### Search over thickness of a film with (0001) faces for a target band gap in AlGaO3 (R-3)

The aim is to determine the thickness of a film with (0001) faces for which AlGaO3 (R-3) attains a band gap of 3.655 eV, within a tolerance of 0.020 eV. The calculations are carried out in CP2K with LDA. All structures used here were previously relaxed with PBEsol. Calculations are available only at the following settings: 4.4, 8.8, 13.3 and 17.7 Å.

Starting at 13.3 Å, the value obtained is 3.703 eV.

Being too high, this value calls for a second run, since the direction cannot be inferred from one point. At 17.7 Å the result is 3.733 eV.

The direction of the last step was wrong. A run on the opposite side, at 4.4 Å, gives 2.826 eV.

Between 4.4 Å and 13.3 Å the value passes through the target, so a run at 8.8 Å is made in that interval. It returns 3.653 eV.

With this result inside the tolerance, the search is complete after four runs.